Question: which of 8 single layers has a minimum direct gap of 1.75 eV, within 0.05 eV? The minimum direct gap is calculated with PW91 in VASP, one candidate at a time. The table below gives the mean nearest-neighbour distance of every candidate. These values come from earlier calculations.

| candidate | mean nearest-neighbour distance (Å) |
|---|---|
| Al3GaIn2S9 | 2.3660 |
| WTeSe | 2.6377 |
| GaInSe2 | 2.5295 |
| CdSn3O4 | 2.2321 |
| GaIn2Sb3Te3Se6 | 2.7805 |
| GeSeS | 2.4969 |
| GaInTe2 | 2.6780 |
| GaInS2 | 2.3954 |

For single layers, earlier results indicate that the minimum direct gap is mostly smaller where the mean nearest-neighbour distance is larger. The search uses this to decide which candidate to try.

The search starts with GeSeS. The result is 0.70 eV. This is too low. The next candidate is CdSn3O4, whose mean nearest-neighbour distance is smaller, at 2.2321 Å. It gives 1.72 eV. This is the crystal searched for. The search ends.